To find the pressure that gives ZrHf2TiO8 (R3m) a lattice parameter a of 3.5522 Å (within 0.0020 Å), we ran a series of PBE calculations in the unnamed code. For this question, the choice is limited to 0, 2, 4, 6 and 8 GPa, since those are the only settings at which runs are possible.

The first run, at 0 GPa, gives 3.5812 Å.

At this point the result is too high. It is known that pressure usually shortens the lattice parameters. Following that, the next run uses 2 GPa, and the value there is 3.5715 Å.

A linear estimate from the last two runs puts the target near 6.0 GPa. We run at 6 GPa, the closest available setting, and get 3.5532 Å.

That result is close enough to the target, and the search ends.

The table below lists all runs described above, in the order in which they were made.

| pressure (GPa) | a (Å) |
|---|---|
| 0 | 3.5812 |
| 2 | 3.5715 |
| 6 | 3.5532 |